Search among crystals that contain indium for a specified effective hole mass

Which of 9 crystals that contain indium has an effective hole mass of 0.995 mₑ, within 0.008 mₑ? The effective hole mass is calculated with PBE+D3(BJ) in GPAW, one candidate at a time. The band gap of each candidate is known from earlier calculations and is listed in the following table.

| candidate | structure | band gap (eV) |
|---|---|---|
| Ga7InSe4S4 | Cm | 1.041 |
| Ga5InTe5Se | Cm | 0.524 |
| GaInTeSe | R3m | 0.389 |
| In6Te3Se2S | Cm | 0.570 |
| Al2In4Se3S3 | Cm | 1.264 |
| GaInSe2 | Pmn2_1 | 0.485 |
| Ga2In6Se5S3 | P3m1 | 0.460 |
| AlIn2As2P | Cm | 0.682 |
| GaInS2 | R3m | 0.946 |

The choice is guided by earlier results for crystals that contain indium, in which the effective hole mass is mostly larger where the band gap is larger.

The first candidate is Ga5InTe5Se, and its effective hole mass comes out as 0.335 mₑ.

As the value lies below the target, Ga7InSe4S4 is selected, having a larger band gap of 1.041 eV. It gives 0.298 mₑ.

The result for Ga7InSe4S4 moved away from the target, contrary to the rule of thumb, so the band gap is evidently not the only factor. The search is continued. Since the result is too low, a larger band gap is required. The candidate Al2In4Se3S3 (1.264 eV) gives 0.999 mₑ.

This is the crystal that was sought, and the search ends after three runs.